# Identifying a crystal with a target net spin moment per atom among crystals that contain palladium

Which of 14 crystals that contain palladium has a net spin moment per atom of 1.6 μB, within 0.1 μB? We calculated the net spin moment per atom with PBEsol in Quantum ESPRESSO 7.5, one candidate at a time. The crystal structures had previously been relaxed with PBE. Values of the density of states near the Fermi level from earlier calculations are collected for all candidates in the following table.

```
candidate    structure  DOS within 0.2 eV of the Fermi level (states/eV per atom)
Cr6PdRuN2       P4/mmm                                                        1.1
Co7Pd3            P3m1                                                        0.9
TiFe2Pd           P4mm                                                        0.8
CoNiPd            I4mm                                                        1.1
CoPdPt            I4mm                                                        1.0
NiPdPt2           Pmmm                                                        1.6
FePd            P4/mmm                                                        0.7
NiPd              R-3m                                                        1.7
Ni2PdPt            R3m                                                        1.6
MnFe2Pd3        P4/mmm                                                        0.7
MnCoNi3Pd3        Pmm2                                                        1.1
Ni3Pd2            R-3m                                                        1.7
MnFe3Pd2Pt2       P4mm                                                        0.7
Ni3Pd            P-6m2                                                        2.1
```

Earlier results for crystals that contain palladium show that those with a higher density of states near the Fermi level mostly have a smaller net spin moment per atom. This trend was used to guide the choice among the candidates.

For Co7Pd3, the first candidate, the calculation yields 1.3 μB. As the result falls short of the target, we turned to a crystal with a lower density of states near the Fermi level, namely FePd (0.7 states/eV per atom), which yields 1.7 μB. The result lies within the tolerance, and this crystal is therefore the one sought.